To find the share of Hf replaced by Zr at which Ba2CaHf3O9 (Amm2) has a lattice parameter b of 5.8570 Å (within 0.0020 Å), calculations were run with PBEsol using SIESTA 5.4.2. The settings covered by the runs are 0, 33.3, 66.7 and 100 %. No other settings can be checked with this data.

The first run, at 0 %, gives 5.8312 Å.

The first run used a setting at one end of the available range, and its value came out too low. Only settings on one side of it remain, so the next run uses 66.7 %. It gives 5.8584 Å.

With 5.8584 Å at 66.7 %, the target of 5.8570 Å is reached after two runs.

Interpolated between the runs, the point where the value is exactly 5.8570 Å lies at about 63.3 %.